This section describes a search for the biaxial strain in the (111) plane that brings the minimum direct gap of NaBr (rock salt) to 4.091 eV, with a tolerance of 0.001 eV. All runs use PBE in VASP. Runs are possible at the following settings only: -1.5, -0.75, 0, +0.75 and +1.5 %.

At 0 %, a value of 4.082 eV is obtained in the first run. The value obtained so far lies below the target. To determine the direction in which to proceed, a run at +1.5 % is added, and 3.962 eV is obtained.

The direction of the last step was incorrect. A run in the opposite direction, at -1.5 %, gives 4.090 eV. This is within the tolerance around the target of 4.091 eV, and the search is ended after three runs.